Finding the strain along [110] under uniaxial stress at which ZrHfO4 (P-4m2) reaches a target transverse strain

At which strain along [110] under uniaxial stress does ZrHfO4 (P-4m2) attain a transverse strain of −0.163 % within 0.030 %? I address this question with LDA in Quantum ESPRESSO. For this question I was limited to -1.6, -0.8, +0.8 and +1.6 %.

A first calculation at +1.6 % results in −0.295 %. At this point my result was too low. It is known that a crystal that is stretched in one direction usually shrinks across it, so the next setting I chose was +0.8 %, and it yielded −0.154 %. This is close enough to −0.163 % to meet the tolerance, and I stopped there. I estimate by interpolation between the runs that −0.163 % exactly is reached at about +0.851 %.